This search finds the pressure for which the volume per atom of Hf2SiC (R-3m) equals 15.44 Å³ within 0.04 Å³. Calculations: PBE, VASP. Calculations exist for 0, 2, 4 and 8 GPa and for no other settings.

We start at 0 GPa. The result is 15.63 Å³.

Because pressure lowers the volume per atom, a result that is too high calls for a move toward 4 GPa. That run gives 15.26 Å³.

The linear estimate is about 2.1 GPa. We use 2 GPa, the nearest setting, and obtain 15.44 Å³.

This lies within the tolerance of the target. The search took three runs.

Below is the full list of runs, in the order they were made.

| pressure (GPa) | volume per atom (Å³) |
|---|---|
| 0 | 15.63 |
| 4 | 15.26 |
| 2 | 15.44 |